### Picking one of the crystals of space group P3m1 by its effective hole mass

Which of these 8 crystals of space group P3m1 has an effective hole mass of 0.432 mₑ, within 0.010 mₑ? To find out, I calculate the effective hole mass for one candidate at a time with PBE+rVV10L in VASP. Before these calculations, the structures had been relaxed with PBE+D3(BJ).

From earlier calculations, the band gap of each candidate is already known. Here they are:

| candidate | band gap (eV) |
|---|---|
| GaIn3Se3S | 0.4 |
| LiAsO2 | 1.8 |
| SiPbN2 | 0.8 |
| Ga3InSe4 | 0.5 |
| LiPO2 | 1.5 |
| Al4Se3S | 1.1 |
| WMoTe2Se2 | 0.6 |
| Ga4TeSe3 | 0.4 |

Earlier results for crystals of space group P3m1 show that those with a larger band gap mostly have a larger effective hole mass, so I used that to guide the choice.

Starting with GaIn3Se3S, the result was 0.138 mₑ. Since the result is below the target, I moved to a larger band gap and took SiPbN2 (0.8 eV), which gave 0.433 mₑ. That matches the target of 0.432 mₑ within the tolerance, so this is the crystal I was looking for. It took two runs to find it.